The search covers 14 crystals that contain lithium. Its aim is a band gap of 2.2 eV, within 0.1 eV. Each step is one calculation with MS2 in VASP. These calculations start from structures relaxed with PBEsol.

The table gives the known mean atomic mass for every candidate.

```
candidate   structure  mean atomic mass (u)
LiAlO2           P3m1                 16.48
LiCd2Ag3        P-3m1                 92.56
LiSbTe2          R-3m                 95.97
Li2TaNbO6          R3                 38.37
LiCrS2           C2/m                 30.76
Na3Li2F5         R-3m                 17.78
Li2NbVO6           R3                 25.37
LiRhO2           R-3m                 35.46
LiAg2P        Heusler                 63.41
NaLiFe2Bi2       P4mm                 93.26
LiAg3        P6_3/mmc                 82.64
Li4WO4           I4/m                 30.62
Li2MnO2F           Cc                 19.97
LiGa2CuS4        Aem2                 42.27
```

This search draws on earlier results for crystals that contain lithium. In those, the band gap was mostly smaller when the mean atomic mass was higher. The next candidate is chosen accordingly.

The first candidate is LiAg3. Its band gap comes out as 0.0 eV.

The result falls short. Next comes LiGa2CuS4, with a lower mean atomic mass of 42.27 u. The calculation gives 1.5 eV.

The linear estimate from the last two results is a mean atomic mass of roughly 23.43 u. Li2NbVO6, with 25.37 u, is the closest of those left, and its result is 2.8 eV.

If the last two results are joined by a straight line, the target corresponds to a mean atomic mass of roughly 33.17 u. Among those not yet calculated, LiRhO2 (35.46 u) is nearest, and the result is 2.2 eV.

The candidate LiRhO2 meets the target with 2.2 eV. The search took four runs.